Finding a target shear modulus among crystals that contain bismuth

Which of 12 crystals that contain bismuth has a shear modulus of 42.5 GPa, within 2.0 GPa? We calculate the shear modulus with PBEsol in the unnamed plane-wave code, one candidate at a time.

The formation energy of each candidate is known from earlier calculations and appears below.

| candidate | structure | formation energy (eV/atom) |
|---|---|---|
| NaBiO3 | R-3c | −1.1473 |
| K2BiSbTe4 | C2/m | −0.5544 |
| Gd4BiSbN4 | P4/mmm | −0.9279 |
| BiVO4 | Cmmm | −1.6857 |
| AgSnBi | R-3m | 0.0609 |
| LiBiO3 | R-3 | −1.2446 |
| ScFeBi2O6 | R3 | −1.8155 |
| La4Pt4BiSb3 | P-43m | −1.1106 |
| TiBiO3 | cubic perovskite | −2.0638 |
| Bi2SeO6 | Ccce | −1.0785 |
| Ga4CdBi4S | R3m | −0.0598 |
| NaHf2BiO6 | R3 | −2.6931 |

In crystals that contain bismuth, a higher formation energy usually comes with a lower shear modulus, according to earlier results. The search relies on this. We start with Ga4CdBi4S. Its shear modulus comes out as 21.9 GPa. Since the value is too low, we choose Gd4BiSbN4, whose formation energy is lower at −0.9279 eV/atom. Its result is 18.4 GPa. Contrary to the guide, the result for Gd4BiSbN4 drifts from the target. The formation energy is only part of the picture. Since the value is too low, we choose TiBiO3, whose formation energy is lower at −2.0638 eV/atom. Its result is 47.1 GPa. A straight line through the last two results puts the target at a formation energy of about −1.8817 eV/atom. Of the remaining candidates, ScFeBi2O6 comes closest (−1.8155 eV/atom) and gives 43.0 GPa. This crystal meets the target of 42.5 GPa. The search ends after four runs.